Let us find, among 15 crystals of three elements, one whose transverse speed of sound is 1.9 km/s within 0.1 km/s. We calculate the candidates one by one with PET-OMat-S in UPET. Here is the mean nearest-neighbour distance of each candidate, taken from earlier calculations.

| candidate | structure | mean nearest-neighbour distance (Å) |
|---|---|---|
| Li6CoSn2 | P-62m | 2.767 |
| Al4Te3S | Pm-3m | 2.870 |
| AgBiS | Pnma | 2.545 |
| TaWO5 | Amm2 | 1.940 |
| Al6AuSn | P4/mmm | 2.867 |
| Ni3PtAs8 | R-3 | 2.415 |
| Al2B3As5 | R3m | 2.179 |
| In4AuPd | P4/mmm | 2.819 |
| Al3Ru3W2 | P-6m2 | 2.687 |
| NbV3O8 | Cmmm | 1.965 |
| EuPd2Ge2 | P4/nmm | 2.681 |
| KNbH3 | cubic perovskite | 2.196 |
| Cu3Sn2Sb2 | Cm | 2.703 |
| K5Cd2As3 | I4/mmm | 3.216 |
| Ba2PI | R-3m | 3.351 |

For crystals of three elements, earlier results show the mean nearest-neighbour distance and the transverse speed of sound mostly moving in opposite directions, so a larger mean nearest-neighbour distance suggests a lower transverse speed of sound. That guides our choice.

We start with Al4Te3S, which gives 2.3 km/s. Too high a result points to a larger mean nearest-neighbour distance, and K5Cd2As3, at 3.216 Å, is calculated next, yielding 1.9 km/s. That matches the target of 1.9 km/s, so the search ends with this crystal.